Among 12 crystals of space group P3m1, we look for a density of 7.3 g/cm³, allowing a tolerance of 0.2 g/cm³. The density is computed with PBE+D3(BJ) in the unnamed plane-wave code, one candidate at a time.

As a guide, the known values of the mean atomic mass are listed below for each candidate.

| candidate | mean atomic mass (u) |
|---|---|
| Mo2SeS3 | 61 |
| ReW3Se6S2 | 106 |
| Re3WSe2S6 | 91 |
| TaReSeS3 | 90 |
| NbWTe2S2 | 99 |
| ScB5N6 | 15 |
| W2Se3S | 106 |
| Pt4TeSe4S3 | 110 |
| NaIn2CuI8 | 111 |
| ZrNb2SnS8 | 54 |
| AlGa3In4Se6S2 | 77 |
| Mo2TeSe3 | 93 |

Earlier results for crystals of space group P3m1 show a tendency for the density to be higher when the mean atomic mass is higher. This is used to guide the selection.

For NbWTe2S2, the first candidate, the density comes out as 7.8 g/cm³. This is too high, so a crystal with a lower mean atomic mass comes next: Mo2TeSe3, whose mean atomic mass is 93 u. It gives 7.4 g/cm³. This value agrees with the target of 7.3 g/cm³ within the tolerance, so this crystal is the one looked for.